The task was to identify, among 13 cadmium-doped crystals, a crystal with a maximum gap near the Fermi level of 0.880 eV ± 0.040 eV. I calculated candidates one by one using rVV10 in the unnamed code. The table below gives the distance to the site's neighbours of each candidate, taken from earlier calculations.

```
candidate,crystal structure,defect,mean distance to neighbours (Å)
GeSb2Te2Se2,R3m,"Cd-doped, cell of 28 atoms",2.91
GeBi2Te4,R-3m,"Cd-doped, cell of 28 atoms",3.15
HgCN2,P2_1/c,"Cd-doped, cell of 32 atoms",2.25
GeSb4Te7,P-3m1,"Cd-doped, cell of 48 atoms",3.11
MoO3,P2_1/m,"Cd-doped, cell of 32 atoms",2.20
GeSe,Pnma,"Cd-doped, cell of 32 atoms",2.70
GaS,R-3m,"Cd-doped, cell of 28 atoms",2.57
GeSb4Te6S,P-3m1,"Cd-doped, cell of 48 atoms",3.10
As2S3,P2_1/c,"Cd-doped, cell of 40 atoms",2.59
SnS2,CdI2 type,"Cd-doped, cell of 27 atoms",2.70
ZrS2,CdI2 type,"Cd-doped, cell of 27 atoms",2.73
Ge2Sb4Te7Se,Cm,"Cd-doped, cell of 28 atoms",3.08
Al2GaTe3,C2/m,"Cd-doped, cell of 36 atoms",2.85
```

Earlier results for cadmium-doped crystals show that those with a larger distance to the site's neighbours mostly have a smaller maximum gap near the Fermi level. I use this to guide the choice. Starting candidate: Cd-doped HgCN2, result 1.551 eV. To bring the value down, I picked Cd-doped ZrS2, with a larger distance to the site's neighbours (2.73 Å), and got 0.858 eV. This crystal is the one I was looking for.